## On the thickness of a film with (110) faces required for a given ionisation energy of CaH2 (fluorite)

The question is at which thickness of a film with (110) faces the ionisation energy of CaH2 (fluorite) reaches 3.717 eV, within 0.030 eV. I approached it with HSE06 calculations in VASP. The geometries used here come from an earlier relaxation with PBEsol. Runs are possible at 5.7, 11.4, 17.1 and 22.8 Å and at no other settings.

At 11.4 Å, the calculation gives 3.443 eV. The value is below the target. Since one point does not indicate the direction, I tried 22.8 Å next, which gave 3.134 eV. The last step went the wrong way, so the next run was at 5.7 Å, on the other side. It gave 3.709 eV. At 5.7 Å, the result of 3.709 eV meets the target of 3.717 eV. This took three runs.